For SiPbP2 (R3m), the pressure was sought at which the volume per atom equalled 24.014 Å³ to within 0.100 Å³. The volume per atom was calculated with LDA using VASP. The calculations were restricted to 0, 1, 2 and 3 GPa, and no other settings were available.

Starting at 0 GPa, the calculation gave a value of 25.278 Å³. The current value was too high, and because pressure lowers the volume per atom, the search turned to the side this implied. At 1 GPa the result was 24.338 Å³.

The last step had gone in the right direction but not far enough, so the next run was made further on, at 2 GPa. It gave 23.643 Å³. The target of 24.014 Å³ lay between the results for the neighbouring settings 1 GPa and 2 GPa, but neither came within the tolerance. The closer of the two was 1 GPa, with 24.338 Å³. A straight-line interpolation between the two results placed the target at about 1.5 GPa.